### Finding the biaxial strain in the (001) plane that gives SiO2 (rutile) a chosen band gap

Let us ask at what biaxial strain in the (001) plane the band gap of SiO2 (rutile) equals 5.59 eV, allowing a tolerance of 0.03 eV. The answer comes from calculations with revPBE+D3(BJ), made in CP2K. Calculations are available only at the following settings: -2, -1, 0, +1 and +2 %.

At 0 %, the starting point, the result is 5.42 eV.
The value is too low. Since one run alone does not show which way to go, we make a second at +1 %, which gives 5.25 eV.
The last two runs, joined by a straight line, point to roughly -1.0 %. At -1 %, the nearest available setting, the result is 5.60 eV.
This is close enough to the target, and no further run is needed.